The aim is to find the pressure at which Al3B5N8 (Pmm2) attains a lattice parameter b of 5.60 Å (tolerance 0.03 Å). Calculations with rev-vdW-DF2 in VASP are used to answer this. The admissible settings are limited to 0, 1.5, 3 and 6 GPa.

The first run, at 0 GPa, gives 6.23 Å.

At this stage the result is too high. It is known that pressure usually shortens the lattice parameters. The search therefore moves to 3 GPa, where the value is 5.85 Å.

On a linear estimate from the last two runs, about 5.0 GPa is required. The run at 6 GPa, closest to this, gives 5.62 Å.

With this result inside the tolerance, the search stops.